Screening crystals that contain aluminium for a target formation energy

The aim is to find which of 11 crystals that contain aluminium has a formation energy of -0.7240 eV/atom, within 0.0900 eV/atom. The formation energy is calculated with SevenNet-0 in SevenNet 0.13.0, one candidate at a time. The table below gives the known mean atomic mass of every candidate.

\begin{tabular}{lrr}
\hline
candidate & structure & mean atomic mass (u) \\
\hline
AlCu3 & Cu3Au type & 54.4 \\
Sc2AlInO6 & P-6m2 & 32.8 \\
Al4GaB3As8 & Cm & 50.6 \\
AlIn2BN4 & P3m1 & 40.4 \\
Li2AlGaO4 & Pc & 21.8 \\
TiNbAlC & P-3m1 & 44.9 \\
Sc3AlInN5 & R3m & 34.7 \\
Al6Sb2AsP3 & Pm & 47.8 \\
Al3NiPtRh & P3m1 & 72.9 \\
Al3Ga2P4N & Cm & 35.8 \\
Al2CuPtRu2 & P4/mmm & 85.8 \\
\hline
\end{tabular}

Earlier results for crystals that contain aluminium show that those with a higher mean atomic mass mostly have a higher formation energy. This trend guides the choice of the next candidate.

The search starts with AlCu3. Its calculated formation energy is -0.1881 eV/atom. Since the last result is too high, TiNbAlC is chosen next for its lower mean atomic mass of 44.9 u. The calculation gives -0.6793 eV/atom. That value is close enough to the target of -0.7240 eV/atom, so this crystal is the one sought.